**Finding the right biaxial strain in the (100) plane for a chosen band gap in AlGa4N5 (I-4m2)**

At which biaxial strain in the (100) plane does the band gap of AlGa4N5 (I-4m2) reach 1.99 eV, within 0.02 eV? Calculations with PBEsol in SIESTA can answer this. Runs were possible at a fixed set of settings only. These were -1.5, -0.75, 0, +0.75 and +1.5 %.

At 0 %, the calculation gives 2.12 eV. The result is above the target. We need a second point to learn the direction. At +1.5 %, we get 1.86 eV.

A linear estimate puts the target at roughly +0.75 %. We try +0.75 %, the nearest setting, and get 1.99 eV. This is close enough to the target of 1.99 eV. The search stops after three runs.

Here are all the runs from this search, in the order they were carried out.

```
strain (%),band gap (eV)
0,2.12
1.5,1.86
0.75,1.99
```